### Tuning the minimum direct gap of BN (P6_3/mmc) by biaxial strain in the (0001) plane

We looked for the biaxial strain in the (0001) plane at which BN (P6_3/mmc) has a minimum direct gap of 3.527 eV, to within 0.020 eV, using LDA in GPAW 26.7.0. We did not relax the structures again. They had been relaxed earlier with r2SCAN+rVV10. The possible settings were -1.5, 0, +1.5 and +3 %, and runs were restricted to these.

The first run, at 0 %, gave 3.416 eV.

The value was below the target. Since the direction was not yet known, we tried −1.5 % next and got 3.527 eV.

The value was within the tolerance, so we stopped after two runs.